This search concerned the biaxial strain in the (001) plane needed for WMoO6 (P2_1) to reach a strain normal to the plane of 2.9 %, within 0.1 %. The strain normal to the plane was calculated with PBEsol, using VASP 6.6.1. Only the settings -2, -1, +1 and +2 % were available for the runs.

At +2 %, the first run gave -0.3 %. At this stage the result was too low. It is known that a crystal that is stretched in a plane usually gets thinner across it, so the search moved to +1 %. There the value was -0.2 %.

The change had been in the right direction but too small, so -1 % was tried next and gave 2.8 %. Since this fell within the tolerance, the search stopped after three runs.